On the biaxial strain in the (001) plane required for a prescribed in-plane stress of ZrO2 (P4_2/nmc)

We determine the biaxial strain in the (001) plane at which the in-plane stress of ZrO2 (P4_2/nmc) reaches 7.51 GPa to within 0.90 GPa, using CHGNet 0.3.0 calculations performed with the chgnet package. Calculations could be carried out only at -2.4, -1.2, +1.2 and +2.4 %.

The first run, at +2.4 %, gives 9.98 GPa. The value obtained so far is too high. Since more stretching needs more tensile stress, the next run used -1.2 %, which gave -5.00 GPa. The target lies between the results at -1.2 % and +2.4 %, so the next run is made at +1.2 %, between them. It gives 5.33 GPa. Although +1.2 % and +2.4 % are neighbouring settings whose results enclose the target of 7.51 GPa, both remain outside the tolerance. The search therefore ends without a match. The closest result, 5.33 GPa, belongs to +1.2 %, and interpolation suggests that the target would be reached at about +1.8 %.